This section locates the strain along [110] under uniaxial stress at which the calculated volume per atom of Mg3ZnO4 (Pm-3m) equals 9.81 Å³, within 0.01 Å³. All runs use PBE in VASP 6.6.1. No setting other than -0.5, 0, +0.5 and +1 % can be sampled.

A first calculation at 0 % returns 9.75 Å³.

+1 % is chosen next because the value is too low and stretching a crystal usually gives it more volume. This run gives 9.81 Å³.

This lies within the tolerance, and the search ends after two runs.